At which pressure does the density of Nb3Ru4Mo (Pmmm) reach 11.022 g/cm³, to within 0.040 g/cm³? Calculations with PBEsol in VASP answer this. The choice is restricted to 0, 5, 10 and 20 GPa.

A first run is made at 20 GPa. It gives 11.364 g/cm³. 10 GPa is tried next because the value so far is too high and pressure raises the density. The result is 11.013 g/cm³. That meets the target of 11.022 g/cm³ within the tolerance, so no further runs are needed.